### Matching the transverse strain of TaGa (Cmmm) to a target by changing the strain along [010] under uniaxial stress

We search for the strain along [010] under uniaxial stress that brings the transverse strain of TaGa (Cmmm) to -0.768 % ± 0.100 %. All runs use MACE-MPA-0 in MACE. Only the settings -3, -1.5, +1.5 and +3 % can be used.

We start at -3 %. The result is 1.414 %. The current result is too high. It is known that a crystal that is stretched in one direction usually shrinks across it. This points to +1.5 %, which gives -0.582 %. We go further in the same direction, to +3 %. The result is -1.098 %. Between +1.5 % and +3 % there is no further setting to try. Their results enclose -0.768 %, yet neither is within the tolerance. The closer one is +1.5 %, at -0.582 %. A linear estimate places the target near +2.0 %.